Finding the number of layers that gives MoS2 (P6_3/mmc) the wanted band gap

Using Quantum ESPRESSO with HSE06, I searched for the number of layers at which the band gap of MoS2 (P6_3/mmc) comes to 2.229 eV, within 0.040 eV. These runs start from structures that r2SCAN+D3(BJ) had already relaxed. Calculations were possible at 1, 2, 3 and 5 layers, and at no other settings.

Starting at 2 layers gives 1.748 eV. Below target. To see which way to go, the next run is at 3 layers, with 1.613 eV. Moving away from the target means turning back. At 1 layer the result is 2.245 eV. That meets the target of 2.229 eV within the tolerance. The search is finished.

A summary of each run follows, listed in the order it was done.

```
layers	band gap (eV)
2	1.748
3	1.613
1	2.245
```